Runs with PBE in Quantum ESPRESSO 7.5 are to find the strain along [001] under uniaxial stress at which the volume per atom of WSi2 (I4/mmm) is 13.54 Å³, within 0.02 Å³. Only -3.6, -2.4, -1.2 and 0 % are available as settings.

At 0 % the result is 13.65 Å³. The value is too high. Since stretching a crystal usually gives it more volume, the next setting is -2.4 %, which gives 13.44 Å³. By a linear estimate the target lies at about -1.3 %. Next run at -1.2 %, the nearest setting: 13.55 Å³. The target of 13.54 Å³ is met within tolerance, so the search stops here.

All runs above are tabulated here in order of execution.

```
strain (%)  volume per atom (Å³)
0                          13.65
-2.4                       13.44
-1.2                       13.55
```